Calculations with PBEsol in the unnamed plane-wave code are used to find at which pressure the shortest interatomic distance of Mg (hcp) comes to 3.171 Å, within 0.010 Å. Runs could be performed at -2, -1, 0, 0.9, 2.1, 4.5, 9, 15, 22.5 and 30 GPa and at no other settings.

To begin with, a run at 0.9 GPa gives 3.143 Å. Here the value was too low, and pressure usually brings the atoms closer together. The next setting chosen on that basis was −1 GPa, giving 3.196 Å.

The last two runs, joined by a straight line, point to about −0.10 GPa. The closest available setting, 0 GPa, gives 3.167 Å. The result falls within the tolerance, which concluded the search.